This search looked for a mean nearest-neighbour distance of 2.6016 Å, within 0.0200 Å, among 12 crystals that contain molybdenum. The mean nearest-neighbour distance was computed candidate by candidate with HSE12s in the unnamed code. The table below gives the known mean atomic mass of every candidate.

```
candidate  structure  mean atomic mass (u)
Nb2CrMo3        R-3m                    88
VMo3N4         P-3m1                    49
TiMo3N4        P-3m1                    49
TiTaMo4         Cmmm                   102
VNi4Mo          Pmmn                    64
InMo3         P4/mmm                   101
TaWMo4          Cmmm                   125
RuMoGe         P-6m2                    90
TiMoSi4         F222                    43
NbMo2Si6        C222                    50
Mo2C           P-31m                    68
VNi4Mo          Pmmm                    64
```

For crystals that contain molybdenum, earlier results indicated that the mean nearest-neighbour distance was mostly larger when the mean atomic mass was higher. Candidates were picked on that basis.

For TiMo3N4, the first candidate, the result was 2.1291 Å. Below target, so the search moved to a higher mean atomic mass: InMo3 (101 u) gave 2.7114 Å. A straight line through the last two results put the target at a mean atomic mass of about 91 u. Of the remaining candidates, RuMoGe came nearest (90 u) and gave 2.5422 Å. After three runs, no crystal was found. The results and the search rule placed the mean atomic mass of the wanted crystal between 90 u and 101 u, and none of the remaining candidates lay in that interval. The nearest value came from RuMoGe, with 2.5422 Å.